Among 10 crystals that contain tellurium, one with a maximum atomic spin moment of 4.5 μB within 0.2 μB is the goal. We compute the maximum atomic spin moment candidate by candidate with PBE in CP2K. We take the geometries from an earlier relaxation with PBEsol. For each candidate, earlier calculations already provide the density of states near the Fermi level. The following table summarises these values.

\begin{tabular}{lr}
\hline
candidate & DOS within 0.2 eV of the Fermi level (states/eV per atom) \\
\hline
CrCdTe2 (R3m) & 0.49 \\
Mn3HgTe3S (P3m1) & 0.26 \\
Li3VTe4 (Pm-3m) & 0.91 \\
MnCrTe2 (P-3m1) & 0.58 \\
Co2TeO (P3m1) & 0.61 \\
Mn3Te2Se (Imm2) & 0.37 \\
TiNiBi2Te6 (R3) & 0.75 \\
Mn2Cd3Te5 (R-3m) & 0.35 \\
LiTiTe2 (P-3m1) & 0.45 \\
MnPtTe2 (Imm2) & 0.55 \\
\hline
\end{tabular}

The search draws on a trend among crystals that contain tellurium: in earlier results, those with a higher density of states near the Fermi level mostly show a smaller maximum atomic spin moment.

A calculation for Co2TeO, the first candidate, yields 2.2 μB.

That is too low, so the next candidate has a lower density of states near the Fermi level: Mn2Cd3Te5, at 0.35 states/eV per atom. It gives 4.6 μB.

This crystal is the one the search looks for, so the search ends.